## Finding a crystal with a chosen electronic permittivity among crystals that contain chlorine

We have 13 crystals that contain chlorine and want one with an electronic permittivity of 5.8, give or take 0.1. The electronic permittivity is calculated with PBEsol, using VASP 6.6.1, for one crystal at a time.

The following table gives the band gap for each candidate, as obtained in earlier calculations.

| candidate | band gap (eV) |
|---|---|
| Na5Br2Cl3 (C2/m) | 4.5 |
| SrCl2 (fluorite) | 5.2 |
| K2Na3Cl5 (I4/mmm) | 4.8 |
| CsTiTlCl6 (P3m1) | 2.2 |
| NaAgCl2 (Pmmn) | 2.1 |
| Na2TiCl6 (Fm-3m) | 1.9 |
| Li3Cl2F (I4/mmm) | 6.0 |
| Cs3NaCl4 (Pm-3m) | 4.1 |
| RbCl (rock salt) | 4.9 |
| K3Na2Cl5 (Immm) | 4.9 |
| LaBrCl2 (Pm) | 3.7 |
| Na2InH4ClO4 (P4/nmm) | 3.3 |
| YBi2ClO4 (P4/mmm) | 1.3 |

We can use what is known about crystals that contain chlorine. In earlier results, those with a larger band gap mostly had a lower electronic permittivity, and we choose the next candidate accordingly.

We start with LaBrCl2. Its electronic permittivity is 4.2. Too low. We therefore choose Na2TiCl6, with a smaller band gap of 1.9 eV, and obtain 3.9. The result for Na2TiCl6 moved away from the target, against the rule of thumb. So band gap is not all that counts, and we carry on with the search. We fell short, so next comes YBi2ClO4, whose band gap of 1.3 eV is smaller. Its result is 5.8. This crystal is the one we were looking for, since its result lies within the tolerance of the target.